Here is how I searched 8 crystals that contain barium for an effective hole mass of 0.47 mₑ, within 0.03 mₑ. The runs used r2SCAN in the unnamed code, one candidate at a time.

The table lists the minimum direct gap of every candidate. These values come from earlier calculations.

| candidate | minimum direct gap (eV) |
|---|---|
| BaCdBiF (P4/nmm) | 0.486 |
| BaSr3O4 (Pm-3m) | 2.932 |
| Ba2CdSe2F2 (P-4m2) | 2.390 |
| Ba5SeS4 (C2/m) | 2.632 |
| Ba2MgAs2 (Cmc2_1) | 1.326 |
| BaWS4 (I4_1/a) | 1.848 |
| BaTiAl2O6 (R32) | 1.972 |
| Ba2Na4SrCaBi4 (C2/m) | 0.626 |

Among crystals that contain barium, a larger minimum direct gap mostly goes with a larger effective hole mass. That guides the choice here.

I started with Ba2CdSe2F2, which gave 0.92 mₑ. The result was above the target. So I went to a smaller minimum direct gap and chose Ba2MgAs2 (1.326 eV). That gave 0.46 mₑ. This one fits, so I stopped here.